## A crystal with a given elastic constant C13 among crystals that contain lead

Among 12 crystals that contain lead, we look for one with an elastic constant C13 of 43.3 GPa, to within 3.0 GPa. Candidates are calculated one after another with MACE-MPA-0 in MACE 0.3.16.

Before the search, the mean nearest-neighbour distance of each candidate is known from previous calculations, as listed below.

```
candidate    structure  mean nearest-neighbour distance (Å)
CaRu2PbO6       P4/mmm                                2.139
Mg3Pb2As2O2     I4/mmm                                2.492
Mn2AlGaPb2        P4mm                                2.704
Si14GePb         P-42m                                2.398
Zn4PbS5          I-4m2                                2.412
Na2SnPbO4        P-6m2                                2.188
Si5Ge5Pb2         P3m1                                2.466
ZnPbSe2           R-3m                                2.814
ScPb2AsO6       P4/mmm                                2.102
SrHf2PbO6       P4/mmm                                2.240
Pb4TeSeS2          R3m                                3.078
V4ZnPbC2         P-6m2                                2.244
```

The choice of candidate rests on a trend from earlier results for crystals that contain lead. Those with a larger mean nearest-neighbour distance mostly show a lower elastic constant C13. For the first candidate, ScPb2AsO6, the result is 81.5 GPa. The value exceeds the target. A crystal with a larger mean nearest-neighbour distance is next, Si14GePb with 2.398 Å, and it gives 59.4 GPa. A straight line through the last two points reaches the target at a mean nearest-neighbour distance near 2.614 Å. Closest among the rest is Mn2AlGaPb2, with 2.704 Å, giving 24.7 GPa. From a straight line through the two latest results, the target lies at a mean nearest-neighbour distance of roughly 2.540 Å. We take Mg3Pb2As2O2, with 2.492 Å, and obtain 36.2 GPa. Linear estimate for the mean nearest-neighbour distance: about 2.361 Å. The nearest remaining candidate, Zn4PbS5 at 2.412 Å, gives 50.2 GPa. Joining the last two results by a straight line gives a mean nearest-neighbour distance of about 2.451 Å. Among those left, Si5Ge5Pb2, at 2.466 Å, is nearest. Its result is 41.8 GPa. That meets the tolerance. The search ends here after six runs.